To find which of 11 crystals that contain oxygen reaches a minimum direct gap of 4.230 eV within 0.200 eV, the minimum direct gap is calculated for one candidate after another with r2SCAN+D3(BJ) in GPAW. The crystal structures had been relaxed beforehand with HSE06. The following table gives the known mean atomic mass of every candidate.

```
candidate          mean atomic mass (u)
SiO2 (C2/m)                       20.03
SiO2 (rutile)                     20.03
AsNO (I2_12_12_1)                 34.98
SiO2 (I4_1/amd)                   20.03
SbNO (I2_12_12_1)                 50.59
SrCaO2 (R-3m)                     39.92
SiO2 (fluorite)                   20.03
LaLuAl2O6 (P-3m1)                 46.38
PNO (I2_12_12_1)                  20.33
Ba2BiSbO6 (R-3)                   70.14
Ge2Bi2O7 (Fd-3m)                  61.38
```

Trend from earlier results, limited to crystals that contain oxygen: higher mean atomic mass, mostly smaller minimum direct gap. Candidates are picked accordingly.

The first candidate is PNO, with a calculated minimum direct gap of 6.243 eV. Too high. The next choice is SrCaO2, whose mean atomic mass is higher at 39.92 u. It yields 4.175 eV. This is the crystal that was looked for, after two runs.